GePbCl6 (P312): share of Ge replaced by Si required for a target mean nearest-neighbour distance

The mean nearest-neighbour distance of GePbCl6 (P312) is to be brought to 2.34 Å (tolerance 0.01 Å) by varying the share of Ge replaced by Si. Each run uses PBE+D3(BJ) in VASP 6.6.1. Runs can be set up at 0, 33.3, 66.7 and 100 %. Intermediate settings are not possible.

Starting at 0 %, the result is 2.40 Å.

The starting setting was the end of the available range, and its value was too high. The search can move in one direction only. Next: 33.3 %, giving 2.37 Å.

A straight line through the last two runs reaches the target at about 67 %. Nearest available setting 66.7 %: 2.34 Å.

The target was 2.34 Å, and this result is within tolerance. Done.